**The longitudinal speed of sound across crystals that contain lithium and a match to the target**

My goal was to find, among 12 crystals that contain lithium, one whose longitudinal speed of sound comes to 3.567 km/s within 0.080 km/s. I ran SevenNet-0 calculations in SevenNet for one candidate at a time.

I already had the mean atomic mass for all of them:

| candidate | structure | mean atomic mass (u) |
|---|---|---|
| LiSbSe2 | R-3m | 72 |
| Na5Li3HfO6 | R3 | 27 |
| Li6Hf2Se7 | C2/c | 63 |
| LiGa2Co | Heusler | 51 |
| Ba2LiRuO6 | Fm-3m | 48 |
| LiAgCl2 | Pmn2_1 | 46 |
| LiCo2Si | Heusler | 38 |
| LiGa2AgO4 | P3m1 | 40 |
| LiSn2BiO6 | R3 | 55 |
| Li2Ta2PbO7 | I4/mmm | 58 |
| Li2Ga2Se3S | C2 | 53 |
| K2LiAlF6 | Fm-3m | 23 |

From what we already know about crystals that contain lithium, a lower longitudinal speed of sound usually comes with a higher mean atomic mass. That guided the next pick.

First up was LiSn2BiO6, at 4.996 km/s. That was too high. I tried Li6Hf2Se7 next, with a mean atomic mass of 63 u, which is higher, and found 3.608 km/s. The calculation for Li6Hf2Se7 gives 3.608 km/s, which meets the target. That was after two runs.